Calculations with LDA in VASP 6.6.1 are used to determine the volume per atom at which the band gap of MgO (CsCl type) equals 7.4 eV, within 0.2 eV. Calculations can be carried out at the following settings only: 4.399, 5.094, 5.557, 6.02, 8.77 and 9.027 Å³.

A first run is made at 5.557 Å³, and a value of 6.5 eV is obtained.

This is too low, and from a single run the direction of the next step cannot be known. A second run is therefore made at 6.02 Å³, giving 6.2 eV.

If the last two points are joined by a straight line, the target is met at roughly 4.17 Å³. At 4.399 Å³, the nearest setting that can be used, the result is 7.3 eV.

The target of 7.4 eV is thus met within the tolerance, and the search is complete after three runs.